We have 10 crystals of space group Immm that contain sulfur. We want one whose maximum zone-centre phonon frequency without LO shift is 344.0 cm⁻¹, give or take 6.0 cm⁻¹. Candidates are calculated one by one with PET-OMAD-S in UPET. From earlier calculations we have the volume per atom of all candidates. The table lists them.

| candidate | volume per atom (Å³) |
|---|---|
| SnPb4S5 | 25.30 |
| Na2PtS2 | 19.69 |
| Sc2TeS2 | 24.13 |
| MgPb2S3 | 23.03 |
| MgSn2S3 | 21.77 |
| Ba5Se4S | 34.62 |
| Mg5Se4S | 19.64 |
| Ca5Se4S | 24.64 |
| Ba3Se2S | 34.16 |
| Pb5SeS4 | 26.27 |

Among crystals of space group Immm that contain sulfur, a larger volume per atom mostly goes with a lower maximum zone-centre phonon frequency without LO shift. We use this to choose the next candidate. Start with Pb5SeS4. The calculated maximum zone-centre phonon frequency without LO shift is 206.0 cm⁻¹. A smaller volume per atom should bring the value up. So we try Na2PtS2, at 19.69 Å³. The result is 352.0 cm⁻¹. The result is above the target. We move to MgSn2S3, with a larger volume per atom of 21.77 Å³. Its result is 242.8 cm⁻¹. Consider where the search has led. The rule we followed, together with the results, puts the volume per atom of the wanted crystal between 19.69 Å³ and 21.77 Å³. We have no untried candidate in that range, so the search stops. Of all the results, that of Na2PtS2 came nearest, at 352.0 cm⁻¹.